Which of 12 crystals of three elements has a mean nearest-neighbour distance of 1.9768 Å, within 0.0300 Å? The mean nearest-neighbour distance is calculated for one candidate at a time with rSCAN in VASP. The mean atomic mass of each candidate is already known and is listed below.

```
candidate,structure,mean atomic mass (u)
Fe3Co2Pt,P-3m1,80.1
Ta3NbN4,C2,86.5
Tl3AsS3,R3m,112.0
Ta2WMo,Heusler,160.4
SiCO4,P2_1,17.3
Ru4Si3C,R3,62.6
GaInAs2,P-4m2,83.6
MgB2C2,P-3m1,14.0
LuPd2Si2,I4/mmm,88.8
TaVB4,Immm,45.9
Mn3WO6,R-3,44.5
GaIn2As3,P3m1,87.4
```

The choice of candidates is guided by earlier results for crystals of three elements: there, a higher mean atomic mass mostly comes with a larger mean nearest-neighbour distance. For the first candidate, Ru4Si3C, the calculation gives 2.1997 Å. The result is above the target. The search therefore moves to a crystal with a lower mean atomic mass, Mn3WO6 (44.5 u), which gives 1.9676 Å. At 1.9676 Å, the value for Mn3WO6 is within the tolerance. The search is complete after two runs.